This entry records a search for the pressure at which Si7GeC6 (R3m) attains a mean nearest-neighbour distance of 1.924 Å to within 0.001 Å, using rev-vdW-DF2 in VASP 6.6.1. Calculations for this entry are available only at 0, 1.5, 3 and 6 GPa.

The first run, at 0 GPa, gives 1.930 Å.

So far the result is too high. It is known that pressure usually brings the atoms closer together, so 1.5 GPa is the natural next step, and it gives 1.924 Å. The result lies within the allowed deviation from the target, so the search ends after two runs.